Finding the strain along [110] under uniaxial stress that gives SrScB4C4 (P4/m) a desired mean nearest-neighbour distance

Using GPAW 26.7.0 with PBEsol, we looked for the strain along [110] under uniaxial stress at which SrScB4C4 (P4/m) attains a mean nearest-neighbour distance of 1.7447 Å, accepting results within 0.0010 Å. Runs are available at -3, -2, -1 and 0 % and at no other settings.

Our first calculation was done at -2 %. It yields 1.7380 Å.

The value so far is too low. Since stretching a crystal usually moves its atoms apart, the next run moved to -1 %, which gave 1.7446 Å. The result falls within the tolerance, so this setting is the one we keep.